# The biaxial strain in the (111) plane at which HfOs (CsCl type) attains a prescribed volume per atom

The aim is to find the biaxial strain in the (111) plane at which the volume per atom of HfOs (CsCl type) reaches 16.874 Å³ within 0.040 Å³. Each run uses PBE in VASP. Only the settings -2, -1, 0, +1 and +2 % are available for calculation.

The first run, at 0 %, gives 17.235 Å³.

The search has so far given a value that is too high. We used the fact that stretching a crystal usually gives it more volume to choose the next setting. That setting is −2 %. The result is 16.863 Å³. The target is met within the tolerance. The search ends with this run.